### Finding a crystal among crystals of space group Pm that contain nitrogen that has the wanted band gap

We looked for a crystal with a band gap of 1.680 eV, give or take 0.100 eV, among 14 crystals of space group Pm that contain nitrogen. Candidates were calculated one by one with LAK in VASP. The crystal structures were relaxed with PBE before these calculations. The mean atomic mass is already known for every candidate and is listed below.

| candidate | mean atomic mass (u) |
|---|---|
| Al4SbAs2N | 49.2 |
| GaIn3N4 | 58.8 |
| Al4Ga4P3N5 | 34.4 |
| Y3Sc4InN8 | 42.1 |
| SiGe5N8 | 35.9 |
| AlIn3N4 | 53.4 |
| Ga4SbAs2N | 70.6 |
| Ga3AlN4 | 36.5 |
| Si2GeSn2CN8 | 35.0 |
| Hf5GeN8 | 76.9 |
| In4SbAs2N | 93.1 |
| Al2BAsN4 | 24.5 |
| ZrHf3Ti2N6 | 67.2 |
| Al2InBN4 | 29.5 |

Since earlier results for crystals of space group Pm that contain nitrogen show a higher mean atomic mass mostly going with a smaller band gap, the search follows that pattern when choosing candidates. A first calculation for Al4SbAs2N gives a band gap of 0.000 eV. Too low. We move to a lower mean atomic mass and try Al2BAsN4 (24.5 u), which gives 1.720 eV. That matches the target of 1.680 eV, so the search ends here.